In search of the right strain along [001] under uniaxial stress: the minimum direct gap of Al2SiO5 (P-1)

For Al2SiO5 (P-1), I searched for the strain along [001] under uniaxial stress that sets its minimum direct gap to 6.772 eV, within 0.020 eV, using SCAN in VASP. I used crystal structures that had already been relaxed with r2SCAN. Only the following settings could be computed: -3, -1.5, 0, +1.5 and +3 %.

I began with 0 %, which gives 6.693 eV.

The value is below the target. With only one point I cannot yet tell the direction, so my second run is at +3 %, giving 6.476 eV.

Drawing a straight line through the last two results, I expect the target near −1.1 %. I ran the closest available setting, −1.5 %, and got 6.770 eV.

Since this is within the tolerance, there was no need for another run.